Calculations with LDA in CP2K 2026.2 were used to establish the strain along [0001] under uniaxial stress at which NiSb (NiAs type) attained a mean nearest-neighbour distance of 2.537 Å, with a tolerance of 0.003 Å. The grid of settings comprised -2, -1, 0, +1 and +2 % only.

The initial setting was -1 %, giving 2.529 Å.

The result was too low. It is known that stretching a crystal usually moves its atoms apart. The search therefore moved to 0 %, and this run gave 2.542 Å. The search ended without a suitable setting. The results for the neighbouring settings -1 % and 0 % bracketed the target of 2.537 Å, yet both lay outside the tolerance. Of the two, 0 % came closest, giving 2.542 Å, and a straight line between them reached the target at roughly -0.4 %.